**Searching films with (11-20) faces for a given ionisation energy**

The task is to find, among 15 films with (11-20) faces, a crystal with an ionisation energy of 6.746 eV within 0.100 eV. We use HSE06@PBE in GPAW 26.7.0 and treat the candidates one by one. All structures enter these calculations after a prior relaxation with PBEsol. For each candidate, the band gap is already known from previous calculations. The table collects these values.

| candidate | crystal structure | film | band gap (eV) |
|---|---|---|---|
| Zn2SeS(11-20) | P3m1 | 5.8 Å | 3.610 |
| CdZnS2(11-20) | P3m1 | 7.9 Å | 3.212 |
| LiAlO2(11-20) | R-3m | 5.6 Å | 5.136 |
| Si2Sn(11-20) | P3m1 | 8.2 Å, H-capped | 1.770 |
| GaAlP2(11-20) | P3m1 | 5.8 Å | 1.839 |
| BaSrPI(11-20) | R3m | 4.6 Å | 1.980 |
| Ag2BrCl(11-20) | R-3m | 5.9 Å | 2.103 |
| SnC(11-20) | wurtzite | 8.9 Å, H-capped | 3.038 |
| Zn2Cd2TeS3(11-20) | – | 8 Å, Te at the surface | 3.118 |
| AlGa2P3(11-20) | P3m1 | 3.9 Å | 2.705 |
| SiGe(11-20) | P3m1 | 3.9 Å, H-capped | 2.830 |
| ZnTe(11-20) | wurtzite | 8.5 Å | 2.971 |
| CdPbS2(11-20) | R-3m | 4.0 Å | 2.789 |
| ZrSiC2(11-20) | P6_3mc | 8.2 Å | 1.657 |
| AlGa2As2P(11-20) | P3m1 | 7.9 Å | 1.742 |

Among films with (11-20) faces, a larger band gap mostly goes with a higher ionisation energy, as earlier results show. The search uses this relation to choose its candidates.

We take CdPbS2(11-20) first and obtain an ionisation energy of 5.670 eV. This result is too low, so we turn to a crystal with a larger band gap: Zn2SeS(11-20), whose band gap is 3.610 eV. It gives 6.775 eV. With this crystal the search reaches its goal. It takes two runs in all.